Which of 13 crystals that contain niobium has a formation energy of -0.78 eV/atom, within 0.10 eV/atom? We calculate the formation energy for one candidate at a time with LDA in Quantum ESPRESSO 7.5.

The following table summarises what earlier calculations tell us about the mean nearest-neighbour distance of each candidate.

\begin{tabular}{lr}
\hline
candidate & mean nearest-neighbour distance (Å) \\
\hline
Nb4P3C (P3m1) & 2.411 \\
TiNbCN (P4/mmm) & 2.149 \\
NbBiC2 (R3m) & 2.105 \\
NaNbO3 (R3c) & 1.985 \\
Nb3Al (Fm-3m) & 2.790 \\
NbBrN (P-3m1) & 2.302 \\
NbAu3 (P4/mmm) & 2.842 \\
NbMo (CsCl type) & 2.748 \\
NbCrC (P3m1) & 2.020 \\
TiNbC (R3m) & 2.105 \\
TiNbAl4 (Amm2) & 2.676 \\
Ta3Nb (P4/mmm) & 2.816 \\
NaLiTaNbO6 (R3) & 1.960 \\
\hline
\end{tabular}

To choose the next candidate, we rely on a trend seen in earlier results for crystals that contain niobium: a larger mean nearest-neighbour distance mostly comes with a higher formation energy.

Starting with NbAu3, we get -0.15 eV/atom. Too high, so we move to a smaller mean nearest-neighbour distance and try TiNbAl4 (2.676 Å). Its result is -0.41 eV/atom. Going by a linear estimate through the last two results, the target lies at a mean nearest-neighbour distance near 2.440 Å. Among the remaining crystals, Nb4P3C is closest with 2.411 Å, and it gives -0.76 eV/atom. This crystal meets the target of -0.78 eV/atom within the tolerance, which ends the search after three runs.